We want to find the biaxial strain in the (0001) plane at which TaCr5N6 (P-6m2) has a density of 8.68 g/cm³, give or take 0.04 g/cm³. To get there we run MACE-MPA-0 calculations in MACE. Keep in mind that runs are possible only at -3, -1.5, 0, +1.5 and +3 %, and at no other setting.

The first run is at 0 %, and it gives 8.32 g/cm³. The result is too low. It helps to recall that stretching a crystal usually lowers its density. Following that, we try -1.5 %, which gives 8.51 g/cm³. A straight line through the two most recent points crosses the target at about -2.8 %. Running at the nearest setting, -3 %, gives 8.70 g/cm³. That is within the tolerance of the target, so the search ends here.

To keep track, this is the full list of runs, in the order they were done.

| strain (%) | density (g/cm³) |
|---|---|
| 0 | 8.32 |
| -1.5 | 8.51 |
| -3 | 8.70 |